Selection of a crystal with a specified band gap from crystals that contain sulfur

It was to be determined which of 13 crystals that contain sulfur has a band gap of 2.10 eV within 0.08 eV. Candidates were calculated one after the other using SIESTA at the revPBE+D3 level. The table below gives the previously known mean atomic mass of each candidate.

```
candidate          mean atomic mass (u)
Hg3SeS2 (Imm2)                      124
Mg6ZnCdS8 (Cmmm)                     36
Cd3SeS2 (Imm2)                       80
BiSbTe2S (R3m)                      124
ZnCd2Hg2S5 (Imm2)                    85
GaS (P-6m2)                          51
BiSb3S6 (R3m)                        77
Sb2S3 (R-3m)                         68
Cd3HgTe3S (Ima2)                    119
Zn3TeSeS (P3m1)                      72
Zn3CdS4 (Pm)                         55
ZnS (P6_3mc)                         49
Mg6Te2SeS3 (P31m)                    48
```

Earlier results for crystals that contain sulfur show that those with a higher mean atomic mass mostly have a smaller band gap. This is used to guide the choice of candidates.

A first calculation for Hg3SeS2 gave 0.00 eV. Since the last result was too low, a candidate with a lower mean atomic mass was taken. For Mg6Te2SeS3 (48 u), 2.29 eV was obtained. A linear estimate from the last two results indicated a mean atomic mass of about 54 u. The nearest remaining candidate, Zn3CdS4 (55 u), yielded 2.12 eV. This crystal is therefore the one that was sought, and the search is ended.